For SrZrRu6Si4 (P6/mmm), the question is which pressure gives a lattice parameter a of 5.641 Å within 0.006 Å. Each run is a MACE-MPA-0 calculation in MACE 0.3.16. The answer is limited to the computed settings, which are 0, 2, 4 and 8 GPa.

First run: 0 GPa, giving 5.673 Å. The value so far is too high. Since pressure usually shortens the lattice parameters, the next run uses 2 GPa, which gives 5.640 Å. This satisfies the tolerance. No more settings are tried. The runs, interpolated, place exactly 5.641 Å near 1.94 GPa.